# Target mean nearest-neighbour distance for Zn3Hg3SeS5 (P3m1): search over biaxial strain in the (0001) plane

Calculations with Stillinger-Weber in LAMMPS are used to determine the biaxial strain in the (0001) plane at which the mean nearest-neighbour distance of Zn3Hg3SeS5 (P3m1) equals 2.433 Å, within 0.001 Å. Calculations are available only at the following settings: -2, -1, 0, +1 and +2 %.

The search starts at 0 %, with a result of 2.420 Å.

It is known that stretching a crystal usually moves its atoms apart. As the value was too low, the search moved to +1 %, and the result was 2.426 Å.

Linear estimation from the last two runs places the target near +2.2 %. The closest available setting, +2 %, gives 2.433 Å.

The run at +2 % gives 2.433 Å, which meets the target of 2.433 Å. The search took three runs.

The following table summarizes every run described in the text, in the sequence in which it was performed.

```json
[
  {"strain (%)": 0, "mean nearest-neighbour distance (Å)": 2.420},
  {"strain (%)": 1, "mean nearest-neighbour distance (Å)": 2.426},
  {"strain (%)": 2, "mean nearest-neighbour distance (Å)": 2.433}
]
```